**Finding the biaxial strain in the (0001) plane at which Al8Sb3AsP4 (R3m) reaches a target volume per atom**

The volume per atom of Al8Sb3AsP4 (R3m) should come to 22.3 Å³, within 0.1 Å³. Calculations in UPET with PET-OMAD-S show at which biaxial strain in the (0001) plane this happens. Runs are possible only at -4.5, -3, -1.5 and 0 %.

At 0 %, the first result is 23.7 Å³. Because stretching a crystal usually gives it more volume, a value that is too high calls for a step toward -1.5 %. That run yields 23.2 Å³. A straight line through the last two results puts the target at roughly -4.2 %. At -4.5 %, the nearest setting available, the value is 22.3 Å³. This lies within the tolerance, so the search ends after three runs.